Which pressure gives ScAl3N4 (Pm-3m) a band gap of 1.95 eV, within 0.01 eV? To find out, we ran WC calculations in PySCF 2.15.1 at several settings. The crystal structures used here had been relaxed beforehand with PBE. We were able to run the calculations at 0, 4, 8 and 12 GPa, and at no other settings.

The first run, at 4 GPa, gives 1.98 eV. This is too high, and a single run does not show which way to go. A second run at 0 GPa gives 2.02 eV. From a straight line through the latest two values, the target falls at roughly 7.0 GPa. Running the nearest setting, 8 GPa, gives 1.95 eV. This lies within the tolerance, which completes the search.